Which biaxial strain in the (001) plane gives CaSe (rock salt) a lattice thermal conductivity at 300 K of 11.43 W/(m K), within 0.30 W/(m K)? Runs with PBEsol in Quantum ESPRESSO are carried out until this is settled. Only the settings -1, 0, +1 and +2 % can be used in the calculations.

A first calculation is made at −1 %. The result is 16.72 W/(m K). An initial value above the target, obtained at the limit of the range, left settings on only one side to try. Next was +1 %: 13.28 W/(m K).

A straight line through the last two runs reaches the target at about +2.1 %. The nearest available setting is +2 %, which gives 11.62 W/(m K). This result lies within the tolerance of the target, and the search ends here.